# Finding a crystal with a wanted bulk modulus among crystals that contain nitrogen

We want to find, among 13 crystals that contain nitrogen, one with a bulk modulus of 288 GPa give or take 10 GPa. Each candidate is calculated in turn using UPET with PET-OMAD-S.

Earlier calculations give the volume per atom of all candidates, collected in the following table.

```json
[
  {"candidate": "Hf3CN2", "structure": "P2/m", "volume per atom (Å³)": 11.65},
  {"candidate": "Nb5MoN6", "structure": "Amm2", "volume per atom (Å³)": 10.33},
  {"candidate": "ZrTiVN3", "structure": "I4mm", "volume per atom (Å³)": 10.01},
  {"candidate": "ScTiN2", "structure": "P4/mmm", "volume per atom (Å³)": 10.12},
  {"candidate": "Ti3AlN4", "structure": "Pm-3m", "volume per atom (Å³)": 9.16},
  {"candidate": "GaB2SbN2", "structure": "Cm", "volume per atom (Å³)": 15.13},
  {"candidate": "Sc4AlInN6", "structure": "Cmmm", "volume per atom (Å³)": 10.99},
  {"candidate": "Ga5InAs4N2", "structure": "Pm", "volume per atom (Å³)": 19.17},
  {"candidate": "AlIn3Sb2PN", "structure": "Pmm2", "volume per atom (Å³)": 24.56},
  {"candidate": "VN", "structure": "rock salt", "volume per atom (Å³)": 8.43},
  {"candidate": "HfTiMoN3", "structure": "P3m1", "volume per atom (Å³)": 10.25},
  {"candidate": "TiNb3N4", "structure": "Pm-3m", "volume per atom (Å³)": 10.27},
  {"candidate": "HfTi2N3", "structure": "Immm", "volume per atom (Å³)": 10.07}
]
```

Previous results for crystals that contain nitrogen show bulk modulus mostly decreasing as volume per atom increases, so the candidates are chosen with that in mind.

First up is VN. The calculation gives a bulk modulus of 321 GPa. That is too high, so we move to a crystal with a larger volume per atom: ScTiN2, at 10.12 Å³. It gives 232 GPa. A straight line through the last two results puts the target at a volume per atom of about 9.06 Å³. Of the candidates left, Ti3AlN4 comes nearest with 9.16 Å³, and it gives 283 GPa. That matches 288 GPa within the tolerance, so this crystal is the one, found after three runs.